For Y3BiSe2O4 (Amm2), the biaxial strain in the (010) plane was sought at which the density equals 6.60 g/cm³ to within 0.01 g/cm³, using UPET 0.3.1 with PET-MAD-S 1.6. Calculations are available only at -1, -0.5, 0, +0.5 and +1 %.

The first setting tested was 0 %, giving 6.51 g/cm³. Because stretching a crystal usually lowers its density, a result that is too low indicates on which side the next setting lies. -1 % was therefore run, giving 6.60 g/cm³. This is within the tolerance of the target, and the search was ended after two runs.